Locating the share of Ni replaced by Ru at which Ni (fcc) attains a prescribed density

The question here is at which share of Ni replaced by Ru the density of Ni (fcc) reaches 10.9 g/cm³, within 0.2 g/cm³, and calculations with PET-OMat-S in UPET are used to answer it. At our disposal are runs at the settings 0, 50, 75 and 100 % and at no others, and it is within this set that the answer has to be found.

At 75 %, the starting point, the result is 11.4 g/cm³. This is too high, and since a single run does not show which way to go, a second run is made at 0 %. It gives 9.1 g/cm³. A linear estimate from the last two results places the target at about 59 %, so the next run is made at 50 %, the closest setting available, and gives 10.8 g/cm³. That is close enough to 10.9 g/cm³, so no further run is needed.